Among 12 crystals that contain cadmium, one with a formation energy of -1.9904 eV/atom, to within 0.0300 eV/atom, is sought. Each candidate is calculated in turn with r2SCAN in the unnamed code. Earlier calculations give the mean nearest-neighbour distance for every candidate, as listed below.

```
candidate   structure  mean nearest-neighbour distance (Å)
Cd2Ag3BiO6       C2/m                               2.1161
Be2CdHgS4        P3m1                               2.2412
Cd3P2            Ia-3                               2.5591
Cd2Ge2AsP3         C2                               2.4052
Cd4HgSe5         Imm2                               2.6574
Zn3CdTe4         Pmm2                               2.6717
HfIn2CdO6       P-6m2                               2.0719
Cd8Cu3Pt        Pm-3m                               2.7030
Cd6TeSeS4        P3m1                               2.5762
LaCdNiSi         Cmmm                               2.5770
MgCd2HgSe4      I-42m                               2.6075
K4CdP2           R-3m                               2.9140
```

Among crystals that contain cadmium, a larger mean nearest-neighbour distance has mostly gone with a higher formation energy in earlier results. The search uses this to pick the next candidate.

For Be2CdHgS4, the first candidate, the formation energy comes out as -0.7247 eV/atom. The target lies below this value, so HfIn2CdO6, at a smaller mean nearest-neighbour distance of 2.0719 Å, is calculated next: -2.0027 eV/atom. This is the crystal sought. The search took two runs.